### Searching crystals of space group P6_3/mmc for a target minimum direct gap

We search 12 crystals of space group P6_3/mmc for a minimum direct gap of 1.15 eV within 0.06 eV, computing one candidate at a time with MS2 in VASP.

The following table shows, for each candidate, the mean nearest-neighbour distance that earlier calculations report.

| candidate | mean nearest-neighbour distance (Å) |
|---|---|
| ScN | 2.155 |
| BaLiBi | 3.149 |
| Li3Bi | 2.723 |
| BaLiSb | 3.094 |
| MgMoN2 | 2.125 |
| BaLiAs | 2.921 |
| MgWN2 | 2.125 |
| BaO | 2.600 |
| Li3P | 2.448 |
| Li3As | 2.530 |
| Si | 2.347 |
| C | 1.534 |

The choice follows a trend from earlier results for crystals of space group P6_3/mmc. Where the mean nearest-neighbour distance is larger, the minimum direct gap is mostly smaller.

The search begins with MgMoN2. The calculation yields a minimum direct gap of 1.80 eV. To bring the value down, you take Si, with a larger mean nearest-neighbour distance (2.347 Å), and obtain 1.69 eV. Since the value exceeds the target, Li3As comes next, with a larger mean nearest-neighbour distance of 2.530 Å. It gives 2.38 eV. Li3As goes against the rule of thumb and takes the value further from the target. Clearly the mean nearest-neighbour distance alone does not decide, and you carry on. To bring the value down, you take BaLiAs, with a larger mean nearest-neighbour distance (2.921 Å), and obtain 1.16 eV. The value is close enough to 1.15 eV, so this crystal is the answer.